## On the biaxial strain in the (001) plane at which ScInN2 (C2/m) attains a prescribed minimum direct gap

At what biaxial strain in the (001) plane does the minimum direct gap of ScInN2 (C2/m) come to 1.28 eV, within a tolerance of 0.01 eV? This is settled by calculations at the PBE level in CP2K. Calculations are, however, available only at -0.8, 0, +0.8 and +1.6 %, so the answer must be drawn from these settings alone.

Starting at 0 %, one obtains 1.45 eV. The value exceeds the target. Since one run alone does not reveal the direction of change, a further calculation is performed at −0.8 %, yielding 1.52 eV.

On a linear estimate, the target should be met at approximately +1.94 %. The closest setting on offer is +1.6 %, and there the result is 1.28 eV. The result lies within the tolerance, so no further runs are needed.

The table that follows sets out all of these runs in the sequence in which they were performed.

```
strain (%)  minimum direct gap (eV)
0                              1.45
−0.8                           1.52
1.6                            1.28
```